Looking for the right Grüneisen parameter among crystals of space group I-4 that contain selenium

The search here runs through 13 crystals of space group I-4 that contain selenium, looking for a Grüneisen parameter of 0.330 within 0.020. Each candidate is calculated in turn with PET-OMAD-S, using UPET 0.3.1.

For every candidate, the bulk modulus is known from previous calculations:

| candidate | bulk modulus (GPa) |
|---|---|
| Ga2CdSe4 | 35 |
| BPSe4 | 28 |
| GaInCu2Se4 | 63 |
| Sc2CdSe4 | 22 |
| In2HgSe4 | 28 |
| AlInCdSe4 | 32 |
| ZnAlInSe4 | 36 |
| In2CdSe4 | 28 |
| ZnIn2Se4 | 33 |
| AlInHgSe4 | 31 |
| ZnAlGaSe4 | 41 |
| ZnGaInSe4 | 37 |
| AlGaCu2Se4 | 69 |

Guided by earlier results for crystals of space group I-4 that contain selenium, the search relies on the finding that those with a higher bulk modulus mostly show a larger Grüneisen parameter.

Starting with Sc2CdSe4, the calculation gives -0.225.

To bring the value up, a crystal with a higher bulk modulus is chosen: ZnAlGaSe4, at 41 GPa. It gives 0.779.

The last two points suggest, along a straight line, a bulk modulus near 33 GPa. Among those left, ZnIn2Se4 is closest at 33 GPa, and its result is 0.450.

By a linear estimate from the last two results, the target lies near a bulk modulus of 30 GPa. The closest remaining candidate is AlInHgSe4, at 31 GPa, which yields 0.461.

The result for AlInHgSe4 moved away from the target, against the rule of thumb, so bulk modulus is not all that counts. The search goes on. Since the value is above the target, BPSe4 follows, its bulk modulus of 28 GPa being lower. It returns 0.320.

This crystal fits, and the search ends here.